We want to find the pressure at which Sc2Sn2O7 (Fd-3m) has a band gap of 3.021 eV, to within 0.010 eV, using PBEsol in GPAW 26.7.0. The settings open to us are 0, 3, 6 and 12 GPa, and no runs are possible in between.

The search begins at 0 GPa, where the value is 2.894 eV. The first run used the setting at the very end of the range, and its result came out too low. That leaves only the settings on one side of it, so the next run used 3 GPa, which gave 2.959 eV. Drawing a straight line through the last two results puts the target near 5.9 GPa, so we run at 6 GPa, the closest setting available, and get 3.017 eV. That is close enough to the target of 3.021 eV, and no further runs are needed.